## Screening crystals that contain sulfur by formation energy

Which of these 13 crystals that contain sulfur has a formation energy of -0.511 eV/atom, within 0.050 eV/atom? We find out by calculating one candidate after another with LDA in VASP.

Known beforehand, the mean atomic mass of the candidates:

\begin{tabular}{lrr}
\hline
candidate & structure & mean atomic mass (u) \\
\hline
HgS & P6\_3mc & 116.3 \\
CaSeS & Cc & 50.4 \\
Ge3TeS2 & I4/mmm & 68.3 \\
ZnCu2PbS4 & I-4 & 66.0 \\
Zn5CdHg2S8 & Pm & 68.6 \\
WS3 & P-42\_1m & 70.0 \\
CdSnS3 & R-3 & 65.5 \\
NaAlSeS & R3m & 40.3 \\
ZnS & P6\_3mc & 48.7 \\
In2SeS & P3m1 & 85.2 \\
BaMnSO2 & P4/mmm & 51.3 \\
PtS & zinc blende & 113.6 \\
Ge2Sb2Se3S2 & Cm & 76.6 \\
\hline
\end{tabular}

Earlier results on crystals that contain sulfur link the two properties. Where the mean atomic mass is higher, the formation energy is mostly higher as well, and this guides which candidate to try.

CaSeS first. Its formation energy is -1.408 eV/atom. Too low, so we go to a higher mean atomic mass: In2SeS (85.2 u), which gives -0.531 eV/atom. That settles it. This crystal is the one looked for.